The goal is to find the biaxial strain in the (100) plane at which the density of HfSi (Pnma) comes to 9.86 g/cm³, give or take 0.02 g/cm³. The tool for this is PET-OMat-S, run in UPET. Runs were possible at a fixed set of values, namely -1.2, 0, +1.2 and +2.4 %.

We start at 0 %. The result is 9.99 g/cm³. The value stands too high at this point. Because stretching a crystal usually lowers its density, the right move is clear. The search goes to +2.4 %. There it finds 9.71 g/cm³. By a linear estimate, the target lies near +1.1 %. The next run uses the closest setting, +1.2 %. It returns 9.85 g/cm³. That is within the tolerance, so the search ends here.